This search targets a density of 9.777 g/cm³, within 0.010 g/cm³, for ZrHf3O8 (Pmm2). The variable is the pressure, and PBEsol calculations in the unnamed plane-wave code supply each value. We restrict the runs to 0, 2, 4 and 6 GPa, and no intermediate settings are computed.

The first run, at 0 GPa, gives 9.504 g/cm³. The value so far is too low. Since pressure raises the density, the search moves to 2 GPa, which gives 9.601 g/cm³.

From the last two runs, a linear estimate gives about 5.6 GPa. The nearest setting we can use is 6 GPa, which yields 9.781 g/cm³. This is within the tolerance of the target value, so the search ends.